Effective electron mass among crystals that contain hydrogen

Among 8 crystals that contain hydrogen, one with an effective electron mass of 0.503 mₑ, within 0.010 mₑ, was sought. Candidates were calculated one after another with PBE+D4, using VASP 6.6.1. All crystals were taken in structures that had already been relaxed with PBEsol. Below, each candidate is listed with its minimum direct gap, taken from earlier calculations.

```
candidate,structure,minimum direct gap (eV)
Cu2HIO,Pnma,0.65
Na6HS2Cl,C2,2.75
Na2HIO,Pnma,3.44
K6HS2Cl,C2,2.27
Ag2HIO,Pnma,1.49
Li6HS2Cl,C2,3.94
Ag6HS2Cl,C2,1.43
Cs2LiGaH4F2,C2/m,2.61
```

Among crystals that contain hydrogen, a larger minimum direct gap had mostly gone with a larger effective electron mass in earlier results. The choice was guided by this. First, Ag2HIO was taken, giving an effective electron mass of 0.298 mₑ. The result was too low, so a crystal with a larger minimum direct gap was taken next: Na6HS2Cl, whose minimum direct gap is 2.75 eV. It gave 0.499 mₑ. This was the crystal sought, and the search ended after two runs.